## Determination of the share of P replaced by As at which MgP4 (P2_1/c) attains a prescribed extinction coefficient at 193 nm

For MgP4 (P2_1/c), the share of P replaced by As is sought at which the extinction coefficient at 193 nm equals 2.596 within a tolerance of 0.010. The calculations are done with r2SCAN in VASP 6.6.1. Only the settings 0, 12.5, 50, 75 and 100 % are available for the runs.

The initial calculation at 12.5 % yields 2.674. This exceeds the target. To learn which way to go, a second run is made at 50 %, which gives 2.635. The change was in the right direction but too small. Moving further, to 75 %, gives 2.563. Neither 50 % nor 75 % gives a result within the tolerance, although the target of 2.596 lies between them and they are neighbours among the available settings. The nearer one is 75 %, with 2.563. By linear interpolation, the target would be reached at about 64 %.